The question here is at which biaxial strain in the (0001) plane the band gap of RbPb2PBr2 (P-6m2) reaches 0.22 eV, to within 0.01 eV. We answer it with PBE calculations in Quantum ESPRESSO 7.5. The calculations can only be run at the following settings: -2, -1, 0, +1 and +2 %.

To start, we try 0 %, which gives 0.29 eV. This is too high, and a single run does not tell us which way to go. So we make a second run, at +1 %, which gives 0.22 eV. The value is within the tolerance, which completes the search after two runs.